## A target mean nearest-neighbour distance among crystals of three elements

Calculations with PBEsol in Quantum ESPRESSO are made, candidate by candidate, to find which of 11 crystals of three elements reaches a mean nearest-neighbour distance of 2.55 Å within 0.02 Å.

Known values of mean atomic mass for all candidates are given in the following table.

| candidate | mean atomic mass (u) |
|---|---|
| Ta2NbN3 (P3) | 83 |
| AlFe2W (Heusler) | 81 |
| ZnBe3Se4 (R3m) | 51 |
| In2AsN (P-4m2) | 80 |
| Sr2TeSe (P4/mmm) | 95 |
| ZnRu2Ge (P4/mmm) | 85 |
| Li2MoO4 (spinel) | 25 |
| Fe2Co3Ni3 (P4mm) | 58 |
| GaIn3N4 (Pm) | 59 |
| Ge3Se4O2 (P1) | 63 |
| HfTi5N6 (C2/m) | 42 |

For crystals of three elements, earlier results indicate that the mean nearest-neighbour distance is mostly larger where the mean atomic mass is higher. Candidates are chosen accordingly.

The mean nearest-neighbour distance of Li2MoO4, taken first, comes out as 1.87 Å. With the result too low, GaIn3N4 is calculated next, as its mean atomic mass of 59 u is higher. The value obtained is 2.05 Å. A higher mean atomic mass is sought because the last value is too low. The candidate ZnRu2Ge (85 u) is taken and gives 2.56 Å. This result is close enough to 2.55 Å, and the crystal is taken as the one sought. In total, three runs were made.